## Screening crystals that contain arsenic by effective electron mass

Here the question is which of 10 crystals that contain arsenic has an effective electron mass of 0.39 mₑ, within 0.02 mₑ. To answer it, I calculate the effective electron mass with PBE in Quantum ESPRESSO, one crystal at a time. I start from the minimum direct gap of each candidate, known from earlier calculations:

<table>
<tr><th>candidate</th><th>structure</th><th>minimum direct gap (eV)</th></tr>
<tr><td>Al3In2Sb4As</td><td>Imm2</td><td>0.3</td></tr>
<tr><td>Ga7AsP6</td><td>R3m</td><td>1.2</td></tr>
<tr><td>NbAsO5</td><td>Cc</td><td>2.0</td></tr>
<tr><td>MgSiAs2</td><td>Pna2_1</td><td>1.5</td></tr>
<tr><td>Al2In3As4P</td><td>Cm</td><td>0.4</td></tr>
<tr><td>TaPbAsO6</td><td>P312</td><td>1.5</td></tr>
<tr><td>B3BiSbAs</td><td>P3m1</td><td>0.4</td></tr>
<tr><td>Ga5As2P3</td><td>R3m</td><td>0.8</td></tr>
<tr><td>Y2Mg3As4</td><td>P-43m</td><td>1.7</td></tr>
<tr><td>Al2Ga3As5</td><td>I-4m2</td><td>0.7</td></tr>
</table>

Earlier results on crystals that contain arsenic link a larger minimum direct gap to a larger effective electron mass in most cases, and I rely on that when picking candidates.

1. My first calculation is for Y2Mg3As4, and it gives 0.44 mₑ.
2. Since the value is too high, I choose a crystal with a smaller minimum direct gap, namely MgSiAs2 at 1.5 eV. Its result is 0.39 mₑ.

With this crystal I have found the one with 0.39 mₑ, after two runs in all.